Which of 12 crystals that contain magnesium has a formation energy of -1.67 eV/atom, within 0.06 eV/atom? The formation energy is calculated with PBEsol in Quantum ESPRESSO, one candidate at a time. For each candidate, the mean nearest-neighbour distance is known from earlier work. The table collects these results.

```
candidate      structure  mean nearest-neighbour distance (Å)
La4MgP4O           P-43m                               2.4008
MgZnPd2          Heusler                               2.6563
MgGeO3              Cmcm                               1.9371
MgCdF4              Cmmm                               2.0393
Sr2CaMgCu4Sb4       C2/m                               2.7504
Mg3ZnHg2O6            C2                               2.0186
MgZnTeSe             R3m                               2.5242
Mg2Zn3O5             R3m                               1.9705
CaMg2BiAs           P3m1                               2.8160
MgCr4NiO8          F-43m                               1.9714
MgCoO2              R-3m                               2.0821
Mg3Cu3Ag2           C222                               2.6867
```

Earlier results for crystals that contain magnesium show that those with a larger mean nearest-neighbour distance mostly have a higher formation energy. This guides the choice of candidate. The search begins with MgGeO3, which gives a formation energy of -2.12 eV/atom. Since the result is too low, MgCoO2 comes next. Its mean nearest-neighbour distance of 2.0821 Å is larger. The calculation gives -1.68 eV/atom. This crystal meets the target of -1.67 eV/atom. No more candidates need testing.